The goal is the biaxial strain in the (001) plane that brings the density of Rh (fcc) to 12.456 g/cm³, with a tolerance of 0.020 g/cm³. The runs use PET-OMat-S in UPET. For this question, the workflow performs runs at -3, -2, -1 and 0 % and at no intermediate setting.

The search begins at 0 %, with a result of 12.169 g/cm³. Because stretching a crystal usually lowers its density, a result that is too low points to −1 % as the next setting. That run gives 12.308 g/cm³. From a linear estimate on the last two points, the target lies at about −2.1 %. The run at the nearest setting, −2 %, gives 12.451 g/cm³. The result matches the target of 12.456 g/cm³ within the tolerance, and the search stops after three runs.

The table below gives each run in turn, in the order in which it was made.

```
strain (%)  density (g/cm³)
0                    12.169
−1                   12.308
−2                   12.451
```